### Search over pressure for a target volume per atom of CdS (zinc blende)

The question addressed is at which pressure the volume per atom of CdS (zinc blende) reaches 24.660 Å³, within 0.100 Å³. This is answered by r2SCAN calculations in VASP. The choice of setting is confined to 0, 2, 4 and 8 GPa, as runs cannot be performed anywhere else.

A first run was made at 0 GPa, giving 25.455 Å³. It is known that pressure lowers the volume per atom. As the current value is too high, 4 GPa is chosen for the next run, and a value of 24.035 Å³ is obtained. A straight line through the last two runs reaches the target at about 2.2 GPa. The nearest available setting, 2 GPa, was run next and gave 24.692 Å³. This agrees with the target of 24.660 Å³ within the tolerance. The search is therefore completed, after three runs.